## Search over biaxial strain in the (111) plane for a target density in Sc2Ge2O7 (Fd-3m)

Task: find the biaxial strain in the (111) plane at which the density of Sc2Ge2O7 (Fd-3m) reaches 4.930 g/cm³, within 0.009 g/cm³. Calculations use MACE-MPA-0 in MACE 0.3.16. Only -1.6, -0.8, 0, +0.8 and +1.6 % are available as settings for the runs.

At −0.8 %, the first calculation yields 5.059 g/cm³.

The result so far is too high, and stretching a crystal usually lowers its density. On that basis the search continues with +0.8 %, which returns 4.970 g/cm³.

Fitting a straight line to the last two results puts the target near +1.52 %. A run at +1.6 %, the nearest available setting, yields 4.926 g/cm³.

That meets the target of 4.930 g/cm³ within the set tolerance, so no further runs are needed.

All runs from this section are given below in order of execution.

| strain (%) | density (g/cm³) |
|---|---|
| −0.8 | 5.059 |
| 0.8 | 4.970 |
| 1.6 | 4.926 |